## Tuning the volume per atom of CoMo2S4 (C2/m) by biaxial strain in the (010) plane

For CoMo2S4 (C2/m), the question was at which biaxial strain in the (010) plane its volume per atom would equal 15.818 Å³, to within 0.030 Å³. Runs with GFN1-xTB in tblite were made to answer it. The calculations were restricted to the settings -1, 0, +1 and +2 %, and no other values were accessible.

A first run was made at 0 % and gave 16.009 Å³. The value so far was too high. Since stretching a crystal usually gives it more volume, the next run used −1 %, which gave 15.813 Å³. The search was therefore finished, having reached 15.818 Å³ within the tolerance. Interpolation between the runs put the setting for exactly 15.818 Å³ at about −0.97 %.